The goal is a c-axis product of resistivity and mean free path of 8.378 ×10⁻¹⁶ Ω m² for Tl (hcp), give or take 0.050 ×10⁻¹⁶ Ω m². The question is what pressure gets there. We use PBE calculations in VASP 6.6.1 to find out. Runs were possible at a fixed set of settings only. These were 0, 1.5, 3 and 4.5 GPa.

We start at 0 GPa. The result is 9.193 ×10⁻¹⁶ Ω m². The first run sat at one end of the range of settings, and its value was too high. That leaves only settings on one side. The next run uses 1.5 GPa. It gives 8.831 ×10⁻¹⁶ Ω m².

Draw a straight line through the last two points. It reaches the target near 3.4 GPa. At 3 GPa, the nearest option, the result is 8.355 ×10⁻¹⁶ Ω m². This is close enough to the target of 8.378 ×10⁻¹⁶ Ω m². The search stops after three runs.